The task is to find the biaxial strain in the (100) plane at which K2NbSbO6 (Pmm2) has a band gap of 1.28 eV, within 0.03 eV, using PBEsol calculations in the unnamed plane-wave code. The calculations can only be run at a fixed set of settings: -3, -2, -1 and 0 %.

At 0 %, the starting point, the result is 0.68 eV. With the first run at a limit of the range and its value too low, the remaining candidates all lie on one side. Trying -1 % next gives 0.85 eV. The last two points, joined by a straight line, suggest about -3.5 %. Taking the nearest setting, -3 %, the result is 1.26 eV. This lands close enough to the target of 1.28 eV, and the search stops there.